Screening of crystals of two elements for a target bulk modulus

Among 9 crystals of two elements, a crystal with a bulk modulus of 282 GPa (tolerance 7 GPa) was sought. Each candidate was calculated in turn with PBEsol in VASP. The table below records the volume per atom of each candidate, as obtained in earlier calculations.

| candidate | volume per atom (Å³) |
|---|---|
| HfTa (Cmmm) | 19.190 |
| NiHg3 (Cu3Au type) | 18.142 |
| NbMo5 (P4/mmm) | 15.662 |
| TiB2 (P6/mmm) | 8.383 |
| CsAu (CsCl type) | 36.149 |
| NbMo3 (P4/mmm) | 15.800 |
| NiSn (P6/mmm) | 16.820 |
| BeSe (wurtzite) | 16.940 |
| SnC7 (P-43m) | 7.960 |

The candidates were ordered using a trend found in earlier results for crystals of two elements: those with a larger volume per atom mostly had a lower bulk modulus.

BeSe was calculated first. Its bulk modulus came out at 79 GPa. With the result too low, the search moved to a smaller volume per atom: SnC7 (7.960 Å³), which gave 284 GPa. This crystal satisfied the criterion, and the search was closed.